The question is which biaxial strain in the (0001) plane brings the volume per atom of Ta2NbWC4 (P-6m2) to 10.785 Å³ within 0.030 Å³. It is answered by runs with PBEsol in VASP. Results can be obtained at -3, -2, -1 and 0 % only.

The first run is at 0 % and gives 11.056 Å³. So far the value is too high. It is known that stretching a crystal usually gives it more volume. This points to -1 % as the next setting. The result is 10.878 Å³.

The value moved the right way but is still short of the target. Going on to -3 % gives 10.535 Å³. The linear estimate from the last two runs is about -1.5 %. The next run uses the nearest available setting, -2 %, and gives 10.704 Å³. No setting meets the target. The target 10.785 Å³ falls between the results for -2 % and -1 %, which are neighbours. Both miss the tolerance. The nearer one is -2 %, at 10.704 Å³. Linear interpolation gives about -1.5 %.

Below is every run from this search, earliest first.

```
strain (%)	volume per atom (Å³)
0	11.056
-1	10.878
-3	10.535
-2	10.704
```